At which biaxial strain in the (100) plane does the maximum atomic spin moment of MnFe2Ni9 (Cmmm) come to 3.69 μB, within 0.01 μB? We find out with LAK in VASP 6.6.1. The geometries are those relaxed with PBEsol, not with the method used for the values. Our data set gives results at -1.5, 0, +1.5 and +3 % only.

At 0 % the calculation gives 3.62 μB. This is below the target. We do not yet know the direction, so a second run at +3 % follows. It yields 3.69 μB. That is close enough to 3.69 μB, and we stop here after two runs.